At what biaxial strain in the (001) plane does ZnS (zinc blende) have a mean nearest-neighbour distance of 2.2782 Å, within 0.0010 Å? This is determined by calculation, using LDA in CP2K. The settings that can be calculated are -3.6, -2.4, -1.2 and 0 %. Values in between cannot be run.

We began at 0 %, which gives 2.2989 Å.

The result stands too high, and stretching a crystal usually moves its atoms apart. On that basis −2.4 % is chosen next and gives 2.2849 Å.

On a linear estimate the target lies at roughly −3.5 %, so the next run was at −3.6 %. It gives 2.2782 Å.

That is close enough to the target, and the search stops at this point.